The thickness of a film with (0001) faces at which the electron affinity of SiO2 (P3_221) equals 4.534 eV, to within 0.010 eV, is found by calculations in GPAW with PW91. The structures used here are those relaxed with PBEsol. Admissible settings: 5.5, 9.1, 12.7 and 16.4 Å. No intermediate values can be computed.

First run: 16.4 Å, result 4.504 eV. The first run, made at the end of the available range, gave too low a value. This leaves the settings on one side only. Of these, 9.1 Å is next, and it yields 4.614 eV. Since the target falls between the values at 9.1 Å and 16.4 Å, the run at 12.7 Å comes next. The result is 4.539 eV. This meets the target 4.534 eV within the tolerance. The search ends, having taken three runs.